### Thickness of a film with (11-20) faces as a control on the ionisation energy of AlP (wurtzite)

Calculations with PBE in ABINIT 10.8.3 are used to determine the thickness of a film with (11-20) faces at which AlP (wurtzite) has an ionisation energy of 5.774 eV, to within 0.010 eV. Calculations are available only at the following settings: 3.9, 7.8, 11.7 and 15.5 Å.

Starting at 7.8 Å, the result is 5.868 eV. This is too high, and a single run does not show which way to go, so a second run is made at 3.9 Å. It gives 5.979 eV.

The direction of that step was wrong. Trying 11.7 Å on the other side instead, the result is 5.772 eV. This result, 5.772 eV at 11.7 Å, is within the tolerance, so 11.7 Å is the answer.

The table below lists every run described above, in the order in which it was carried out.

| thickness (Å) | ionisation energy (eV) |
|---|---|
| 7.8 | 5.868 |
| 3.9 | 5.979 |
| 11.7 | 5.772 |